In this example we have 15 cadmium-doped crystals and want to find one whose change in volume per atom is 2.2 %, within 0.2 %. The change in volume per atom is calculated for one candidate at a time, using PBEsol in the unnamed code.

We can draw on earlier calculations here, since they give the distance to the site's neighbours of every candidate. The table that follows summarizes them.

\begin{tabular}{lrrr}
\hline
candidate & crystal structure & defect & mean distance to neighbours (Å) \\
\hline
TiSi & Pnma & Cd-doped, cell of 32 atoms & 2.6716 \\
Ag2SnTe2Se & Cm & Cd-doped, cell of 36 atoms & 2.7843 \\
ZnS & P6\_3mc & Cd-doped, cell of 48 atoms & 2.4699 \\
In4CuAg3Te8 & P-4 & Cd-doped, cell of 32 atoms & 2.8030 \\
LaCu7O12 & Im-3 & Cd-doped, cell of 40 atoms & 2.1533 \\
AlIn6As7 & Cm & Cd-doped, cell of 28 atoms & 2.6074 \\
Ti2ZnPd & P4/mmm & Cd-doped, −1\% biaxial strain in the (001) plane, cell of 32 atoms & 2.8902 \\
MgW & Cmmm & Cd-doped, −1\% biaxial strain in the (010) plane, cell of 36 atoms & 2.9712 \\
Mg2ZnSe2S & Cmc2\_1 & Cd-doped, cell of 48 atoms & 2.5574 \\
MnB2 & P6/mmm & Cd-doped, cell of 24 atoms & 2.3771 \\
InAs & rock salt & Cd-doped, cell of 32 atoms & 2.8331 \\
ZnAl4Ni & I422 & Cd-doped, cell of 24 atoms & 2.6327 \\
ZnH4SeN2 & P2\_1 & Cd-doped, cell of 32 atoms & 2.2951 \\
Sc2S3 & Fddd & Cd-doped, cell of 40 atoms & 2.6701 \\
Ag & fcc & Cd-doped, cell of 27 atoms & 2.8810 \\
\hline
\end{tabular}

Earlier work on cadmium-doped crystals shows a trend that helps here, since a larger distance to the site's neighbours tends to come with a smaller change in volume per atom. Following this trend, we can pick the next candidate more sensibly.

A first calculation for Cd-doped MgW gives 0.1 %. That falls short of the target, so we move to a smaller distance to the site's neighbours and calculate Cd-doped TiSi (2.6716 Å). The result is 2.1 %. With this result we have found the crystal we were after, and no further calculations are needed. In total, the search for 2.2 % took two runs.